## Si2Ge3Sn (Imm2): the biaxial strain in the (001) plane that gives a chosen volume per atom

Calculations with GFN1-xTB in tblite 0.8.0 are used to find the biaxial strain in the (001) plane that brings the volume per atom of Si2Ge3Sn (Imm2) to 23.9 Å³, within 0.1 Å³. Calculations can be done at -2.4, -1.2, 0, +1.2 and +2.4 % and at no other setting.

A first calculation at +1.2 % yields 24.7 Å³.

It is known that stretching a crystal usually gives it more volume. With the current value too high, the search continues at -1.2 %, which yields 24.2 Å³.

A straight line through the two latest results crosses the target near -2.6 %. The closest available setting is -2.4 %, and it yields 23.9 Å³.

This is within the tolerance, and the search ends.